Control of electronic permittivity in BaS (rock salt) by biaxial strain in the (110) plane

Problem: determine the biaxial strain in the (110) plane that gives BaS (rock salt) an electronic permittivity of 5.09 ± 0.01. Method: PBEsol, as run in VASP 6.6.1. Runs can be carried out at -2.4, -1.6, -0.8 and 0 %, and at no other setting.

A first calculation at -0.8 % gives 5.03. With the value below the target and no trend yet known, the next run is at 0 %. It yields 5.00.

A straight line through the last two runs reaches the target at about -2.40 %. The nearest available setting is -2.4 %, which gives 5.09. This meets the target of 5.09 within the tolerance. The search is complete.